Crystals that contain zirconium screened by maximum zone-centre phonon frequency without LO shift

This search looked among 16 crystals that contain zirconium for one with a maximum zone-centre phonon frequency without LO shift of 192 cm⁻¹, within 20 cm⁻¹. Candidates were calculated one after another using PBEsol in the unnamed plane-wave code.

Values of the volume per atom were available from earlier calculations for all candidates. They are collected in the table below.

| candidate | structure | volume per atom (Å³) |
|---|---|---|
| ZrTa6C7 | R-3m | 11.16 |
| ZrTaGe2 | P4/mmm | 18.54 |
| ZrTaNbVC4 | R3m | 10.82 |
| Ce3ZrO8 | C2/m | 12.52 |
| ZrMoN2 | P4/mmm | 10.81 |
| ZrHf3O8 | P-42m | 10.99 |
| Zr3Sn | I4/mmm | 21.75 |
| LuZr2AlO7 | Imma | 11.86 |
| Zr4AgAu | P4/mmm | 20.54 |
| ZrHfTiN3 | P3m1 | 10.86 |
| ZrNbRuC | P-6m2 | 14.26 |
| ZrTi2WC4 | I-4m2 | 10.61 |
| Zr3HfN4 | Pm-3m | 11.69 |
| Zr2MoC2N | P3m1 | 11.58 |
| ZrHf2CN2 | P3m1 | 11.86 |
| K2ZrSb2S6 | P-3 | 26.49 |

Earlier results for crystals that contain zirconium showed that those with a larger volume per atom mostly had a lower maximum zone-centre phonon frequency without LO shift. This guided the choice of candidates.

The first candidate was ZrTi2WC4, with a maximum zone-centre phonon frequency without LO shift of 696 cm⁻¹. To bring the value down, a larger volume per atom was needed. Zr3Sn, with a volume per atom of 21.75 Å³, came next and gave 200 cm⁻¹. This crystal satisfied the target within the tolerance, and no further candidates were checked.